Out of 10 crystals that contain ruthenium, I looked for one with a longitudinal speed of sound of 6.9 km/s, within 0.1 km/s. Each candidate was calculated in turn using PET-MAD-S 1.6 in UPET.

For each of the candidates, the volume per atom is known from previous calculations. These values are given below.

| candidate | volume per atom (Å³) |
|---|---|
| TiIr4RuW2 (Pmm2) | 14.7 |
| ZrNbRuC (P-6m2) | 14.7 |
| ZrHfRu2N4 (P2/m) | 10.6 |
| MgRu6As2P2 (Amm2) | 14.3 |
| RuGe2 (I4/mcm) | 15.4 |
| Ti3Ru (Cmcm) | 15.7 |
| Al4RuOs (Pmc2_1) | 13.9 |
| PaInRu2 (Heusler) | 18.1 |
| Al7Ru (Cmmm) | 14.9 |
| AlCuRu (half-Heusler) | 14.8 |

Among crystals that contain ruthenium, previous results show that the longitudinal speed of sound is mostly lower where the volume per atom is larger, so the choice was guided by the volume per atom.

For the first candidate, Al4RuOs, the longitudinal speed of sound is 6.2 km/s. As this is too low, a crystal with a smaller volume per atom was needed, and ZrHfRu2N4, at 10.6 Å³, gives 6.9 km/s. Since this is within the tolerance, the search ended here with the crystal that was being looked for, having needed two runs.